The maximum zone-centre phonon frequency without LO shift of MoSeS (R3m) is to be brought to 438.4 cm⁻¹, within 0.8 cm⁻¹. The required biaxial strain in the (0001) plane is found by runs with PBE+D3(BJ), done in VASP. Calculations can be carried out at -2, -1, 0, +1 and +2 %, and at no other settings.

A first run at 0 % gives 434.2 cm⁻¹.

The value is too low. Which way to go cannot be told from one run. A second run at -1 % gives 438.2 cm⁻¹. With this, the tolerance is met after two runs. No further runs are made.